### Looking for the strain along [001] under uniaxial stress that gives WMoSn2Se8 (Imm2) the wanted volume per atom

We want the volume per atom of WMoSn2Se8 (Imm2) at 22.820 Å³, within 0.020 Å³, and need the strain along [001] under uniaxial stress that gets us there. Method: rev-vdW-DF2, program: VASP. The available settings are limited to -2.4, -1.2, 0 and +2.4 %, and the answer must be sought among these.

The first run, at 0 %, gives 23.024 Å³. With the value too high and knowing that stretching a crystal usually gives it more volume, we step over to −2.4 %. That run gives 22.833 Å³. Close enough to 22.820 Å³, so we're done.